We look for a change in volume per atom of 1.8 %, within 0.1 %, among 10 bismuth-doped crystals. Each candidate gets its own PBEsol calculation in GPAW 26.7.0.

The table lists the distance to the site's neighbours of each candidate from earlier calculations.

| candidate | crystal structure | defect | mean distance to neighbours (Å) |
|---|---|---|---|
| Li5TiP3 | C2/c | Bi-doped, cell of 36 atoms | 2.686 |
| Ge3Sn | R3m | Bi-doped, cell of 28 atoms | 2.822 |
| Si2Ge3SnN8 | Pm | Bi-doped, cell of 28 atoms | 2.158 |
| Ge4Te2SeS | Pm | Bi-doped, cell of 32 atoms | 2.938 |
| Te | P3_221 | Bi-doped, cell of 27 atoms | 3.011 |
| MnAlCoSi | F-43m | Bi-doped, cell of 32 atoms | 2.536 |
| Si3Ge | R3 | Bi-doped, cell of 24 atoms | 2.679 |
| TiSn3S8 | R-3m | Bi-doped, cell of 24 atoms | 2.704 |
| Si2Ge3C | P3m1 | Bi-doped, cell of 24 atoms | 2.621 |
| FeCu2SnS4 | Fmm2 | Bi-doped, cell of 32 atoms | 2.653 |

Earlier results for bismuth-doped crystals show that a larger distance to the site's neighbours mostly goes with a smaller change in volume per atom. This guides the choice among these candidates.

The search begins with Bi-doped MnAlCoSi. The result is 3.6 %. Above target. We move to a larger distance to the site's neighbours and calculate Bi-doped Ge4Te2SeS, at 2.938 Å. This gives 0.9 %. A straight line through the last two results puts the target at a distance to the site's neighbours of about 2.804 Å. Of the remaining candidates, Bi-doped Ge3Sn comes nearest, at 2.822 Å. It gives 3.1 %. The range from 2.822 Å to 2.938 Å is where the wanted distance to the site's neighbours should lie. That range follows from the results so far and the rule that guided the search. It contains no untried candidate. The closest result was 0.9 %, for Bi-doped Ge4Te2SeS. The search ends here without a match.